Using GPAW with TASK, the minimum direct gap was computed candidate by candidate to find which of 12 crystals that contain tin comes to 1.6 eV within 0.1 eV. Structural relaxation had been carried out separately with HSE06, prior to the calculations reported here.

Each candidate's mean atomic mass, known before the search, is shown below.

```
candidate                  mean atomic mass (u)
SnO2 (rutile)                                50
BaSnO3 (cubic perovskite)                    61
SnO2 (Fd-3m)                                 50
SnPb5Se6 (C2/m)                             136
ZrSnPb2O6 (Pmm2)                             72
SnPb5Te6 (C2/m)                             160
MgSnO3 (cubic perovskite)                    38
SnS2 (Fd-3m)                                 61
BaSrSnO4 (Cmc2_1)                            58
Mg2GeSnO6 (C2/m)                             34
SnS (Cmcm)                                   75
ZnSnAs2 (I-42d)                              83
```

For crystals that contain tin, earlier results indicate that the minimum direct gap is mostly smaller where the mean atomic mass is higher. This relation was used to choose candidates. To begin, ZrSnPb2O6 is taken, giving a minimum direct gap of 4.2 eV. As the value is above the target, SnPb5Se6 is chosen next for its higher mean atomic mass of 136 u, and it gives 1.0 eV. Since the value is below the target, the next choice is ZnSnAs2, whose mean atomic mass is lower at 83 u. The result is 0.8 eV. The result for ZnSnAs2 moved away from the target, contrary to the rule of thumb, so the mean atomic mass is evidently not all that counts. Since the value falls short, a candidate with a lower mean atomic mass comes next. That is SnS (75 u), which gives 1.7 eV. This crystal is therefore the one sought, and the search ends here.